## Going through crystals that contain gallium for one with the wanted band gap

Looking for a band gap of 2.16 eV within 0.10 eV among 15 crystals that contain gallium, calculating one candidate at a time with PBE in CP2K. Structures come from an earlier relaxation with PBEsol. The candidates with their known mean atomic mass:

| candidate | mean atomic mass (u) |
|---|---|
| Ga2Cu2SeS3 (I4/mmm) | 55 |
| Mn3GaN (Pm-3m) | 50 |
| Ga3InTl2P6 (P-4m2) | 77 |
| Sc6Al4GaInN12 (P-1) | 30 |
| AlGaInSb3 (Cm) | 96 |
| BaGa2O4 (Cc) | 49 |
| Al3GaAsP3 (Cm) | 40 |
| GaAu2Sn2Bi (P-4m2) | 152 |
| AlGa2N3 (Imm2) | 35 |
| Ga3InO6 (R32) | 42 |
| NbGaO4 (Pmc2_1) | 38 |
| ScAlGaInN4 (Imma) | 39 |
| MnGa2PbO6 (P-6m2) | 50 |
| Al2GaAs3 (P3m1) | 58 |
| GaInP2 (Pmmn) | 62 |

Among crystals that contain gallium, a higher mean atomic mass mostly goes with a smaller band gap in earlier results. We use that to guide the choice.

1. Starting with AlGaInSb3: 0.35 eV.
2. Below target. Next is Ga3InO6, with a lower mean atomic mass (42 u). Result: 2.11 eV.

This is the crystal we were looking for, found after two runs.